Among 15 crystals of space group C2/m, we seek one with a volume per atom of 20.760 Å³ within 0.200 Å³. The volume per atom is calculated for one candidate at a time with PBE+D3(BJ) in VASP 6.6.1. The mean atomic mass of each candidate, already known, is listed below.

| candidate | mean atomic mass (u) |
|---|---|
| TiPtSe4 | 93 |
| IrTe2 | 149 |
| Hf2TiS6 | 66 |
| ScNbSe2S2 | 60 |
| GaCuI4 | 107 |
| ScSbS3 | 53 |
| HfPt2Te6 | 148 |
| Sc5Cl8 | 39 |
| TaSnSe4 | 103 |
| CdSe3N | 73 |
| HfPtSe4 | 115 |
| ZrPtSe4 | 100 |
| Pt3SnSe8 | 111 |
| PtSnSe4 | 105 |
| VSnSe4 | 81 |

For crystals of space group C2/m, prior data suggest that the mean atomic mass and the volume per atom rise together: a higher mean atomic mass mostly coincides with a larger volume per atom. This relation is used to guide the search.

Calculation of the volume per atom of Pt3SnSe8, the first candidate, gives 21.070 Å³. This result is too high, so a crystal with a lower mean atomic mass is chosen next: GaCuI4, with a mean atomic mass of 107 u. It gives 30.542 Å³. For GaCuI4, the value departed from the target against expectation, so the mean atomic mass alone does not determine the outcome. The search proceeds nonetheless. With the result too high, ScSbS3 is selected for its lower mean atomic mass (53 u). Its calculated value is 20.810 Å³. Its result meets the target of 20.760 Å³, so this is the crystal that was looked for.